Search over biaxial strain in the (001) plane for a set band gap in Y3BePS4 (P-43m)

Target: a band gap of 1.354 eV for Y3BePS4 (P-43m), within 0.030 eV. The setting varied is biaxial strain in the (001) plane, and each run uses PW91 in Quantum ESPRESSO 7.5. The choice of setting is confined to -4.5, -3, -1.5 and 0 %.

First run: 1.719 eV at 0 %.

The first run used a setting at one end of the available range, and its value was too high. Only settings on one side therefore remain, and the next is -3 %, which gives 1.436 eV.

From the last two runs, a linear estimate places the target at roughly -3.9 %. The run at -4.5 %, the nearest setting, yields 1.268 eV.

The search ends without a match. The target of 1.354 eV falls between the results for neighbouring settings -4.5 % and -3 %, yet both miss the tolerance. -3 % comes closest, with 1.436 eV, and linear interpolation puts the target near -3.7 %.